The mean nearest-neighbour distance of BN (zinc blende) should come to 1.574 Å, within 0.001 Å. I searched for the strain along [001] under uniaxial stress that does this, using PBEsol in GPAW. We can only run it at 0, +1.2, +2.4 and +3.6 %.

The starting point was 0 %, which gave 1.561 Å. So far the value is too low. Since stretching a crystal usually moves its atoms apart, the next setting should be +2.4 %. It gives 1.569 Å. A straight line through the two latest results hits the target near +3.9 %. The nearest setting is +3.6 %, and there the result was 1.574 Å. This lies within the tolerance of the target. The search took three runs.

Below is each run I described, in the same order.

```
strain (%),mean nearest-neighbour distance (Å)
0,1.561
2.4,1.569
3.6,1.574
```